A density of 3.487 g/cm³, within 0.300 g/cm³, is sought among 14 crystals with the zinc-blende structure. Candidates are calculated one after another with PBE in VASP. The mean atomic mass is already available for each candidate. It is shown in the table.

| candidate | mean atomic mass (u) |
|---|---|
| CsCl | 84.18 |
| MgO | 20.15 |
| BaC | 74.67 |
| HfBr | 129.20 |
| SiO | 22.04 |
| NaCl | 29.22 |
| AgI | 117.39 |
| ErCl | 101.35 |
| MoBi | 152.47 |
| CsRe | 159.56 |
| TlB | 107.59 |
| ReBi | 197.59 |
| WF | 101.42 |
| MgI | 75.60 |

For crystals with the zinc-blende structure, earlier results link a higher mean atomic mass with a higher density in most cases. The choice of the next candidate followed this rule.

The search starts with HfBr. The result is 7.810 g/cm³.

The result is too high. The next crystal, BaC, has a lower mean atomic mass of 74.67 u. It yields 3.588 g/cm³.

This crystal is the one sought. The search needed two runs in total.